# Pressure as a control on the lattice parameter c of ZrHfO4 (R-3m)

Using r2SCAN in VASP 6.6.1, we look for the pressure that brings the lattice parameter c of ZrHfO4 (R-3m) to 17.469 Å, within 0.006 Å. We restrict the search to 0, 1.5, 3, 4.5 and 6 GPa, since these are the only settings at which a run is possible.

We begin at 4.5 GPa, which gives 17.441 Å. The last value is too low, and pressure usually shortens the lattice parameters. So we step to 1.5 GPa, where the calculation returns 17.503 Å. A linear estimate from the last two runs points to about 3.1 GPa. We run at 3 GPa, the closest setting we have, and get 17.471 Å. This is within the tolerance, so the search stops here.